## Which share of V replaced by Mo yields the wanted mean nearest-neighbour distance in VB2 (P6/mmm)

Which share of V replaced by Mo gives VB2 (P6/mmm) a mean nearest-neighbour distance of 1.932 Å? A deviation of up to 0.003 Å is accepted. The mean nearest-neighbour distance is calculated with PBE in Quantum ESPRESSO. The available settings are 0, 33.3, 66.7 and 100 %. No others can be computed.

The first setting tried is 66.7 %. It yields 1.948 Å. That is too high. One run does not show which way to go, so we try 33.3 %. This gives 1.933 Å. The target is 1.932 Å, and this result lies within the tolerance. We stop here.